## Mean nearest-neighbour distance of CuSbS2 (R3m) as a function of pressure

For CuSbS2 (R3m), the aim is a mean nearest-neighbour distance of 2.3462 Å within 0.0060 Å, reached by varying the pressure. The runs use SevenNet-0 in SevenNet. Calculations are available only at the settings 0, 2, 4 and 8 GPa.

The opening run is made at 2 GPa and gives 2.3769 Å. Physical reasoning fixes the next step. The present value is too high, and pressure usually brings the atoms closer together, so the search continues with 8 GPa, giving 2.3047 Å. Following a straight line through the two latest results leads to about 4.6 GPa. The nearest setting, 4 GPa, produces 2.3478 Å. This value lies within the tolerance of the target, so the search stops here.